Target: a formation energy of -0.38 eV/atom ± 0.03 eV/atom, among 12 crystals of space group C2/m that contain sulfur. Each formation energy is calculated individually with PBEsol in VASP 6.6.1.

The mean atomic mass is available for each candidate beforehand:

```
candidate	mean atomic mass (u)
ZrHfSn2S8	64
CoNi2Sn2S2	68
Sr3Nb4Pb3S16	68
Cd2TeS	96
CsCu3S2	65
Sn4Te2SeS	105
Ba3Nb4Pb3S16	74
Sr6Si2SO	63
K2Ag4S3	67
TiAgS2	55
Ca3Nb4Pb3S16	63
W5S8	90
```

In earlier results for crystals of space group C2/m that contain sulfur, the formation energy is mostly higher where the mean atomic mass is higher. The search relies on this within these crystals.

The search begins with Ba3Nb4Pb3S16, whose formation energy is -1.03 eV/atom. That is too low, so a crystal with a higher mean atomic mass comes next: Sn4Te2SeS, with a mean atomic mass of 105 u. It gives -0.36 eV/atom. It is the crystal that was looked for, found after two runs.